At which biaxial strain in the (100) plane does the band gap of Al2GaInO6 (Cm) reach 2.55 eV, within 0.02 eV? Calculations with PBEsol in Quantum ESPRESSO are used to answer this. Calculations are available at 0, +1.5, +3 and +4.5 % and at no other settings.

Starting at 0 % gives a value of 2.80 eV.

The first run was placed at one end of the range of settings, and its result came out too high. Only settings on one side are left to try, so the search moves to +1.5 %, which gives 2.67 eV.

The linear estimate from the last two runs is about +2.9 %, and the nearest available setting, +3 %, yields 2.55 eV.

Since this falls within the tolerance, the search is complete.